The task was to find, among 9 crystals that contain zinc, one whose minimum direct gap was 2.64 eV within 0.08 eV. Candidates were calculated one at a time with MVS in VASP 6.6.1. Structural relaxation had been done separately, with r2SCAN.

The mean atomic mass was already known for each candidate and is listed below.

| candidate | mean atomic mass (u) |
|---|---|
| LiZnAs (half-Heusler) | 49.1 |
| Zn4Te2SeS (P3m1) | 78.5 |
| LiZnN (half-Heusler) | 28.8 |
| LiZnSb (half-Heusler) | 64.7 |
| ZnTlAsSe (R3m) | 105.9 |
| LiZnP (half-Heusler) | 34.4 |
| ZnGeO3 (R3c) | 37.2 |
| ZnBiAsSe (R3m) | 107.1 |
| ZnAlAsSe (R3m) | 61.6 |

In earlier results for crystals that contain zinc, the minimum direct gap was mostly smaller when the mean atomic mass was higher. The candidates were chosen with this in mind. First, ZnGeO3 was calculated and gave 2.92 eV. Since the result was too high, we chose ZnAlAsSe, with a higher mean atomic mass of 61.6 u. It gave 2.86 eV. Too high: the next choice was LiZnSb, whose mean atomic mass was higher at 64.7 u. The result was 2.62 eV. This was the crystal the search had been looking for, found after three runs.